### Effect of biaxial strain in the (001) plane on the volume per atom of SiO2 (rutile)

Target: a volume per atom of 7.279 Å³ for SiO2 (rutile), within 0.030 Å³. Setting varied: biaxial strain in the (001) plane. Method: non-SCC DFTB in DFTB+. Values are available at -1.5, 0, +1.5 and +3 %. Other settings have no entries.

Run 1 is at 0 %. The result is 7.480 Å³.

The last value was too high. It is known that stretching a crystal usually gives it more volume. The next run therefore uses -1.5 %, and the result is 7.278 Å³.

This matches the target of 7.279 Å³ within the tolerance. The search stops after two runs.

For exactly 7.279 Å³, interpolation between the runs gives about -1.49 %.